For Hf2NbN3 (P-3m1) I look for the strain along [0001] under uniaxial stress that brings the mean nearest-neighbour distance to 2.2310 Å within 0.0008 Å. The runs are PET-OMAD-S calculations done in UPET. Only the settings 0, +1.5, +3 and +4.5 % are open to calculation.

A first calculation at 0 % yields 2.2153 Å. So far the result is too low. It is known that stretching a crystal usually moves its atoms apart. This points me to +3 %, and that run gives 2.2260 Å. A straight line through the last two runs reaches the target at about +4.4 %. The nearest setting available is +4.5 %, which gives 2.2315 Å. The result falls inside the tolerance, and I stop the search at this point.